### Finding the thickness of a film with (10-10) faces at which InN (wurtzite) reaches a wanted electron affinity

We look for the thickness of a film with (10-10) faces at which InN (wurtzite) has an electron affinity of 4.90 eV (to within 0.02 eV), using PBE in VASP. Runs can be performed at 6.2, 9.3, 12.4 and 15.5 Å, but not at any intermediate setting.

Starting at 15.5 Å, we obtain 4.98 eV.
A value that is too high at an end setting leaves only one direction open. Moving that way, we try 12.4 Å next and find 4.91 eV.
That result meets the target of 4.90 eV within the tolerance, and we stop after two runs.